The aim was to find the biaxial strain in the (001) plane for which the volume per atom of Sc8AlInN10 (P2/m) equals 11.26 Å³ within 0.04 Å³. All runs used LDA in VASP. Calculations are available only at the following settings: 0, +1.5, +3 and +4.5 %.

At 0 %, the calculation gives 10.79 Å³. It is known that stretching a crystal usually gives it more volume. As the value so far was too low, the search moved to +1.5 %, where the result was 11.04 Å³. From a linear estimate based on the last two runs, the target should be reached near +2.8 %. The run at +3 %, the nearest available setting, gives 11.28 Å³. With the target of 11.26 Å³ reproduced within the tolerance, the search is complete.